This search concerns VAsO5 (P-1) and its band gap. The target is 1.285 eV, with a tolerance of 0.009 eV. The setting to vary is the biaxial strain in the (001) plane, and the runs use PBE+D3(BJ) in GPAW. Calculations are available only at 0, +1, +2 and +3 %.

The search starts at 0 %. The result is 1.394 eV. With the starting setting at the edge of what is available and its result above the target, the search can only proceed in one direction. It moves to +1 %, where the calculation returns 1.355 eV.

By a linear estimate, the target lies at about +2.8 %. We take the nearest available setting, +3 %. The result is 1.266 eV. One result is above the target and one below, at +1 % and +3 %. The next run uses +2 %, a setting between them. The result is 1.310 eV. Settings +2 % and +3 % sit next to each other in the range. Their results bracket the target of 1.285 eV. Yet both are outside the tolerance. We report +3 % as the closest, with 1.266 eV. A linear estimate between them gives about +2.6 %.